For AlAs (zinc blende), we look for the biaxial strain in the plane normal to [001] that gives a minimum direct gap of 1.74 eV (within 0.03 eV). Calculations with PBEsol in the unnamed plane-wave code will tell us. The available settings are -4.9, -4.02, -0.51, 0, +0.38, +1.21, +1.66, +3.74 and +4.88 %. No values in between can be computed here.

First try: -4.02 %. This gives 2.04 eV. That is too high. One run does not tell us which way to go. So we make a second run, at -4.9 %. It gives 2.05 eV. The value moved away from the target. We reverse and run at 0 %. This gives 1.91 eV. Draw a straight line through the last two runs. It reaches the target at about +5.95 %. The nearest available setting is +4.88 %. It gives 1.24 eV. A linear estimate from the last two runs puts the target near +1.24 %. We take the closest setting we have, +1.21 %. The result is 1.74 eV. That meets the target of 1.74 eV. The answer is +1.21 %, with 1.74 eV. It took five runs.

Here is the full list of runs. The order is the order of calculation.

```
strain (%)  minimum direct gap (eV)
-4.02                          2.04
-4.9                           2.05
0                              1.91
4.88                           1.24
1.21                           1.74
```